Goal: find, among 14 crystals that contain aluminium, a crystal whose effective electron mass is within 0.020 mₑ of 0.526 mₑ. The effective electron mass of each candidate is calculated separately with PBE+D3 in CP2K. Before the property calculations, each structure was relaxed with PBEsol. The table below lists the band gap of every candidate, taken from earlier calculations.

| candidate | band gap (eV) |
|---|---|
| Al5As4P (R3m) | 1.5 |
| Al3GaIn3P7 (R3m) | 1.0 |
| Al3GaIn2N6 (Cm) | 1.7 |
| LaAlO3 (Imma) | 3.7 |
| Al6GaBN8 (F-43m) | 3.2 |
| AlGaB2N4 (Cm) | 4.0 |
| Al2Ga2B3As7 (I-4m2) | 0.7 |
| La4AlGa3O12 (R-3) | 4.2 |
| AlGaIn2O6 (P-6m2) | 1.9 |
| AlIn4N5 (C2/m) | 0.5 |
| AlIn5P6 (Cm) | 1.0 |
| Al5GaN6 (P31m) | 3.8 |
| AlInCdO4 (R3m) | 1.1 |
| AlGaIn2S6 (R3) | 0.9 |

Earlier results for crystals that contain aluminium show that those with a larger band gap mostly have a larger effective electron mass. This guides the choice of candidates.

The search begins with Al5GaN6, which gives 0.293 mₑ. To bring the value up, La4AlGa3O12 is chosen for its larger band gap of 4.2 eV. It yields 0.542 mₑ. This crystal fits the requirement within the tolerance, which completes the search after two runs.